**Volume per atom screening across crystals that contain europium**

Question: which of 11 crystals that contain europium has a volume per atom of 28.0 Å³, within 0.6 Å³? The volume per atom is calculated with PBEsol in VASP 6.6.1, one candidate at a time.

The mean atomic mass of each candidate is already known:

| candidate | structure | mean atomic mass (u) |
|---|---|---|
| SrEuAg2As2 | P-3m1 | 100.86 |
| EuMg2Bi2 | P-3m1 | 123.71 |
| EuGeSb2 | P3m1 | 117.03 |
| EuB6 | Pm-3m | 30.97 |
| EuScMn4P4 | P2/m | 54.06 |
| Eu2TeS | R-3m | 115.90 |
| EuAl3Ga | I-4m2 | 60.53 |
| Eu2AgGe | Heusler | 121.11 |
| SrEuSi2Ge2 | Imm2 | 73.50 |
| EuAg4Au | Cmmm | 130.07 |
| Eu2Sc2As2C | P-6m2 | 79.38 |

In earlier results for crystals that contain europium, mean atomic mass and volume per atom mostly rise together, with a higher mean atomic mass corresponding to a larger volume per atom. Candidates are chosen accordingly.

Run 1: EuB6, volume per atom 10.0 Å³.

Since the result falls short of the target, the search turns to EuMg2Bi2, whose mean atomic mass is higher, at 123.71 u. Its result is 30.1 Å³.

A straight line through the last two results puts the target at a mean atomic mass of about 114.02 u. Of the remaining candidates, Eu2TeS comes nearest (115.90 u). It gives 27.6 Å³.

With a deviation from 28.0 Å³ inside the tolerance, this crystal is the one sought.